The aim here is to find the biaxial strain in the (111) plane at which the in-plane stress of BN (zinc blende) reaches 10.01 GPa, within 2.00 GPa. Calculations with PET-OMat-S in UPET 0.3.1 provide the answer. Because runs can only be performed at -2, -1, +1 and +2 %, the question comes down to choosing among these settings.

A first calculation at +2 % yields 18.31 GPa. So far the result is too high. Physics offers a guide here: more stretching needs more tensile stress. Following that hint, the next run uses +1 % and yields 9.51 GPa. With that, the target of 10.01 GPa is met within the tolerance, and two runs turned out to be enough.